### Pressure as a means to set the minimum direct gap of LiZnF3 (Cmcm)

For LiZnF3 (Cmcm), the minimum direct gap is to reach 8.035 eV, within 0.040 eV. The pressure needed for this is found with PBE0@PBE calculations in GPAW. Before these calculations, the structures were relaxed with PBE. The available runs are limited to 0, 4, 8 and 16 GPa.

The first run, at 0 GPa, gives 7.782 eV. Too low a result at the end of the range leaves only one direction open. The first run gave such a result. The next run therefore uses 8 GPa. It yields 8.238 eV.

A straight line through the last two runs reaches the target at about 4.4 GPa. The nearest setting available is 4 GPa. It gives 8.035 eV. This is within the tolerance. The search ends here.